## Adjusting the pressure to reach a wanted change in volume per atom in TiCo2IrSi4 (Pm)

The change in volume per atom of TiCo2IrSi4 (Pm) depends on the pressure. We look for the pressure at which it equals -6.80 %, within 0.20 %. All runs use PET-OMAD-S in UPET. The allowed settings are 4, 8, 12 and 16 GPa, and no others.

A first calculation at 4 GPa yields -2.05 %. The first setting lies at the end of the range. Its value is too high. So the search continues on the one side that is left, with 8 GPa. This gives -3.86 %. A linear estimate from the last two runs gives about 14.5 GPa. The nearest setting we can use is 16 GPa. There the value is -6.94 %. This is within the tolerance. The search ends here.